The question was at which biaxial strain in the (0001) plane the volume per atom of In2Ni3PBr (R3m) comes to 16.322 Å³, within 0.040 Å³. We answered it with PBEsol calculations in VASP. No setting other than -2, -1, 0, +1 and +2 % is accessible to the calculations.

The starting point was +2 %, which gave 16.762 Å³.

So far the result is too high. It is known that stretching a crystal usually gives it more volume. The search therefore moves to 0 %. There the value is 16.337 Å³. This meets the tolerance. In total, the search required two runs.